We want the density of Bi2TeSe2 (R-3m) to come to 7.433 g/cm³, within 0.008 g/cm³, by changing the strain along [0001] under uniaxial stress. Calculations with rev-vdW-DF2 in VASP show when it does. Keep in mind that runs can be done at 0, +1.2, +2.4 and +3.6 % and nowhere in between.

The search begins at 0 %, which gives 7.589 g/cm³. So far the result is too high. We know that stretching a crystal usually lowers its density, so we move to +2.4 % and get 7.488 g/cm³. From the last two runs, a linear estimate puts the target at about +3.7 %. At +3.6 %, the nearest available setting, the result is 7.431 g/cm³. The result is within the tolerance, so no more runs are needed. The search took three runs.

All runs described so far are collected in the following table in the order of calculation.

```
strain (%)  density (g/cm³)
0                     7.589
2.4                   7.488
3.6                   7.431
```